Search over strain along [001] under uniaxial stress for a target volume per atom in HfTi3O8 (C2/m)

We looked for the strain along [001] under uniaxial stress at which HfTi3O8 (C2/m) has a volume per atom of 10.924 Å³, to within 0.004 Å³, using r2SCAN in the unnamed plane-wave code. Runs were only possible at -1.5, -0.75, 0, +0.75 and +1.5 %.

At -1.5 %, the first calculation gave 10.877 Å³. Because stretching a crystal usually gives it more volume and the last result was too low, the next setting followed directly: 0 %. Its run gave 10.922 Å³. That met the target: 0 %, with 10.922 Å³, after two runs.